The goal is a mean nearest-neighbour distance of 3.100 Å for Bi2Te3 (R-3m), within 0.001 Å. We vary the biaxial strain in the (0001) plane and calculate each setting with PBE+D3(BJ) in GPAW. The workflow accepts only -1, 0, +1 and +2 % as settings, so the answer has to come from this list.

We begin with +1 %, which gives 3.108 Å. With the value too high, we turn to 0 %, because stretching a crystal usually moves its atoms apart. This run gives 3.100 Å. With this result inside the tolerance, the search is complete.